**Tuning the volume per atom of Li6Br3N (Fm-3m) through the pressure**

This search looks for the pressure that gives Li6Br3N (Fm-3m) a volume per atom of 13.08 Å³, within 0.20 Å³. Each run is a calculation with PBEsol in Quantum ESPRESSO 7.5. Runs were possible at a fixed set of values, namely 0, 4, 8, 12 and 16 GPa.

The first run, at 0 GPa, gives 17.51 Å³. The result is too high. Basic physics says that pressure lowers the volume per atom. This makes 4 GPa the sensible next setting. It returns 15.64 Å³. Drawing a straight line through the last two results points to about 9.5 GPa. The closest setting we can use is 8 GPa. It gives 14.47 Å³.

Following a straight line through the last two points leads to about 12.8 GPa. The nearest setting on offer is 12 GPa, and it yields 13.62 Å³. A linear estimate from the last two runs puts the target near 14.5 GPa. We run at 16 GPa, the nearest setting. The result is 12.96 Å³. This meets the target closely enough, and the search ends.